### Setting the band gap of SiGe2SnO8 (Pmmm) by adjusting the biaxial strain in the (001) plane

The band gap of SiGe2SnO8 (Pmmm) depends on the biaxial strain in the (001) plane, and the task is to find the setting at which it equals 1.051 eV within 0.040 eV. All calculations use PBE in Quantum ESPRESSO. Only the settings -1.5, -0.75, 0, +0.75 and +1.5 % are available for the runs.

As a starting point, a run at 0 % yields 1.409 eV. With the value above the target and only one run available, it is not clear in which direction to proceed, so the setting is tried at -0.75 % as well. This gives 1.593 eV. A straight line through the last two results reaches the target at about +1.46 %. The nearest available setting is +1.5 %, which gives 1.049 eV. The value now agrees with the target of 1.051 eV within the tolerance, and the search is complete after three runs.